We search 15 crystals of space group I4/mmm for one with a density of 4.8 g/cm³ (to within 0.4 g/cm³), calculating candidates one by one with PBEsol in the unnamed code. The mean atomic mass is already known for each candidate and is listed below.

| candidate | mean atomic mass (u) |
|---|---|
| V3Ni2 | 54.04 |
| Ti2TaW5 | 149.49 |
| Ag3Sn4 | 114.06 |
| BaRh2P2 | 81.02 |
| Ge2SnTe3 | 107.80 |
| Ta2FeRuPb4O12 | 76.98 |
| Ba2ZnH6 | 38.45 |
| Zr3CN2 | 52.28 |
| ZrCo2Pt2 | 119.85 |
| TlCu2Se2 | 97.88 |
| V2In | 72.23 |
| Fe2NiPd5 | 87.81 |
| In3Te2S | 105.29 |
| CoPt2 | 149.70 |
| Pd | 106.42 |

Among crystals of space group I4/mmm, a higher mean atomic mass has mostly gone with a higher density in earlier results. We use this to pick candidates. ZrCo2Pt2 comes first, and its density is 13.0 g/cm³. To bring the value down, the search moves to a lower mean atomic mass and takes Zr3CN2 (52.28 u), which gives 7.2 g/cm³. The result is above the target. Next is Ba2ZnH6, with a lower mean atomic mass of 38.45 u, giving 4.9 g/cm³. This crystal is the one we were looking for, and the search ends here after three runs.